We look for the strain along [100] under uniaxial stress that brings the band gap of RuP2 (Pnnm) to 0.32 eV (tolerance 0.01 eV), calculating with LDA in VASP. Only the settings 0, +1, +2 and +3 % are available for runs.

We start at 0 % and obtain 0.45 eV.

+2 % is tried next and gives 0.32 eV. It was the only direction left, because the first run used an extreme setting and its value was too high. This is within the tolerance, so the search ends.